Worked exercise: searching films with (11-20) faces for a given ionisation energy

Our target is an ionisation energy of 7.13 eV, with a tolerance of 0.10 eV. The candidates are 11 films with (11-20) faces. We compute their ionisation energies one by one with HSE06@PBE in GPAW. The crystal structures were relaxed beforehand with PBEsol.

The table lists the band gap of each candidate. These values come from earlier calculations.

| candidate | crystal structure | film | band gap (eV) |
|---|---|---|---|
| Al2SbAs(11-20) | P3m1 | 10.4 Å | 1.57 |
| B2PN(11-20) | P3m1 | 7.2 Å | 1.83 |
| ZnSiN2(11-20) | P3m1 | 4.6 Å | 2.53 |
| Zn2TeSe(11-20) | R3m | 8.3 Å | 2.62 |
| LiAgF2(11-20) | P6_3/mmc | 7.3 Å | 3.58 |
| LiAlO2(11-20) | R-3m | 14.0 Å | 5.25 |
| Si(11-20) | P6_3/mmc | 3.8 Å, H-capped | 3.84 |
| AlGaO3(11-20) | R3c | 9.8 Å | 3.97 |
| AlIn3P4(11-20) | P3m1 | 6.1 Å | 1.87 |
| SrPbF4(11-20) | R-3m | 4.1 Å | 6.48 |
| Y2AlInN4(11-20) | P3m1 | 5.4 Å | 1.91 |

Earlier results give us a guide for films with (11-20) faces. The band gap and the ionisation energy mostly rise together in them. So a larger band gap points to a higher ionisation energy.

The first candidate is Y2AlInN4(11-20). Its ionisation energy comes out as 4.59 eV. That value is too low. A larger band gap should help, so we try LiAlO2(11-20) (5.25 eV). The result is 7.14 eV. The result agrees with the target 7.13 eV within the tolerance. The search ends with this crystal after two runs.